Setting the lattice parameter b of HfNb3O8 (Pmmm) by share of Nb replaced by W

The goal is the share of Nb replaced by W at which HfNb3O8 (Pmmm) has a lattice parameter b of 6.912 Å, to within 0.004 Å. Each run uses PBEsol in VASP. The available settings are 0, 33.3, 66.7 and 100 %. No others can be computed.

The first run, at 0 %, gives 6.852 Å. The result is too low, and the first run sat at the edge of the range. So only one direction is left. Running 33.3 % gives 6.876 Å. The value is still short of the target, though moving the right way. The next run, at 66.7 %, gives 6.915 Å. That is within the tolerance, so no further run is needed. Total: three runs. The exact value 6.912 Å would fall at roughly 64.1 %, by interpolation between runs.